Selecting from films with (11-20) faces by electron affinity

To find an electron affinity of 2.95 eV within 0.10 eV among 11 films with (11-20) faces, candidates are calculated one at a time with HSE06@PBE in GPAW. All crystal structures were relaxed beforehand with PBE. Earlier calculations give the following values of band gap for the candidates.

```
candidate,crystal structure,film,band gap (eV)
AlGa2AsP2(11-20),P3m1,5.9 Å,1.130
SrMg2Bi2(11-20),P-3m1,9.7 Å,1.173
AlN(11-20),wurtzite,4.7 Å,3.237
LaLuO3(11-20),P3m1,5.6 Å,4.140
Ga2CS(11-20),R3m,8.8 Å,1.470
AlH3(11-20),R-3c,4.5 Å,4.127
Cs2O(11-20),R-3m,4.3 Å,1.955
MgZn3O4(11-20),P3m1,6.6 Å,3.464
MgSiN2(11-20),P3m1,4.7 Å,2.773
MgSiO3(11-20),R3c,9.8 Å,5.248
GaBP2(11-20),P3m1,5.3 Å,0.752
```

Among films with (11-20) faces, a larger band gap has mostly gone with a smaller electron affinity in earlier results. The choice is guided by this.

The first candidate, AlGa2AsP2(11-20), gives 4.69 eV.

Too high. The next candidate has a larger band gap: AlN(11-20), at 3.237 eV, gives 3.01 eV.

This crystal matches the target of 2.95 eV within tolerance and is the one sought, found after two runs.